# Screening crystals with the Heusler structure for a given minimum optical phonon frequency

The question is which of 15 crystals with the Heusler structure reaches a minimum optical phonon frequency of 99.3 cm⁻¹, with a tolerance of 5.0 cm⁻¹. PET-MAD-S 1.6 calculations in UPET test one candidate at a time.

The table lists the bulk modulus for each candidate, taken from earlier calculations.

```
candidate  bulk modulus (GPa)
TiAlRu2                 191.0
AlCuRu2                 209.2
LiIn2Pd                  71.5
NbAgRu2                 209.8
LaAlHg2                  70.5
Hf2AlCu                 117.9
RuWGe2                  195.9
AgRu2W                  299.2
Ba2AuP                   42.3
Ca2AgSb                  40.4
InCuAu2                 117.0
LiIn2Pt                  86.7
LiAlAg2                  77.5
LiIn2Rh                  95.5
NbAlRu2                 211.1
```

Among crystals with the Heusler structure, a higher bulk modulus mostly goes with a higher minimum optical phonon frequency, according to earlier results. The choice of candidate follows this. Calculated first, LaAlHg2 gives a minimum optical phonon frequency of 80.3 cm⁻¹. The result is too low. Next is LiIn2Rh, whose bulk modulus is higher at 95.5 GPa, and it gives 138.4 cm⁻¹. A straight line through the last two results puts the target at a bulk modulus of about 78.7 GPa. Of those left, LiAlAg2 comes nearest (77.5 GPa), and it gives 103.9 cm⁻¹. It is therefore the crystal that was sought, and no further candidates need checking.